Choosing the biaxial strain in the (010) plane that gives Al6GaP7 (Cm) a wanted density

At which biaxial strain in the (010) plane does the density of Al6GaP7 (Cm) come to 2.67 g/cm³, within 0.01 g/cm³? This is answered with calculations in VASP 6.6.1, using PBEsol. We can run calculations at the following settings only: -3, -2, -1 and 0 %.

A first calculation at 0 % yields 2.60 g/cm³. At this point the value is too low. The relevant fact is that stretching a crystal usually lowers its density. This points to -1 % as the next setting. The run gives 2.64 g/cm³.

Drawing a straight line through the last two results gives about -1.7 % for the target. The nearest setting available is -2 %. It yields 2.67 g/cm³. This is within the tolerance of the target. The search stops here.